# Setting the volume per atom of Co4B3 (C2/c) through the biaxial strain in the (100) plane

I looked for the biaxial strain in the (100) plane at which the volume per atom of Co4B3 (C2/c) reaches 8.083 Å³, within 0.030 Å³, by calculating it with MACE-MPA-0 in MACE. Only -1.5, 0, +1.5 and +3 % can be used as settings.

The first run, at +3 %, gives 8.648 Å³. At this point the result was too high. It is known that stretching a crystal usually gives it more volume, so the next run used +1.5 % and gave 8.466 Å³. A linear estimate from the last two points gives about −1.7 %, so I chose the nearest available setting, −1.5 %. This yields 8.104 Å³. The value is within the tolerance, so the search was complete after three runs.

All runs discussed above are listed in the table that follows, from first to last.

```
strain (%)  volume per atom (Å³)
3                          8.648
1.5                        8.466
−1.5                       8.104
```